The strain along [100] under uniaxial stress at which the density of HfWO5 (Pmn2_1) reaches 7.23 g/cm³, within 0.01 g/cm³, is determined from PET-OMat-S calculations performed with UPET 0.3.1. No settings other than -3.6, -2.4, -1.2 and 0 % were available for the calculations.

An initial run at 0 % yields 7.19 g/cm³.
The value obtained so far was too low. Since stretching a crystal usually lowers its density, the search was moved to -2.4 %, where 7.26 g/cm³ was obtained.
The target is estimated at roughly -1.4 % by a straight line through the last two points. The calculation is performed at the nearest available setting, -1.2 %, giving 7.23 g/cm³.
The result falls within the tolerance, and the search was terminated at this point.